There are 9 lead-doped crystals to choose from, and the aim is a substitution energy of 0.936 eV, within 0.100 eV. Each candidate's substitution energy is computed separately at the PBEsol level in the unnamed plane-wave code. The distance to the site's neighbours of every candidate is already known from previous calculations. The values are as follows.

```
candidate   crystal structure                             defect  mean distance to neighbours (Å)
In3Sb2P                  P3m1         Pb-doped, cell of 24 atoms                            2.906
Cu2ZnSnS4               I-42m         Pb-doped, cell of 32 atoms                            2.742
CaP                     P-62m         Pb-doped, cell of 36 atoms                            2.589
Al2Ru                    Fddd         Pb-doped, cell of 48 atoms                            2.749
AlGaO3                    R3c         Pb-doped, cell of 40 atoms                            2.242
GaInSe2                     –  Pb-doped, sheet, cell of 36 atoms                            2.774
CuAuSn2                 P-6m2         Pb-doped, cell of 32 atoms                            2.916
Al5GaAs3P3               P3m1         Pb-doped, cell of 48 atoms                            2.646
Ca4GeN4                P2_1/c         Pb-doped, cell of 36 atoms                            2.172
```

Among lead-doped crystals, a larger distance to the site's neighbours has generally gone together with a lower substitution energy in earlier results. The search makes use of this. Starting with Pb-doped CaP, one obtains a substitution energy of 2.451 eV. Being too high, the result points towards a larger distance to the site's neighbours. The choice falls on Pb-doped GaInSe2 (2.774 Å), which gives 1.405 eV. On a linear estimate from the last two results, the target corresponds to a distance to the site's neighbours of roughly 2.857 Å. The closest remaining candidate is Pb-doped In3Sb2P, at 2.906 Å, which yields 0.887 eV. This is the crystal that was looked for, and no further candidates need be examined.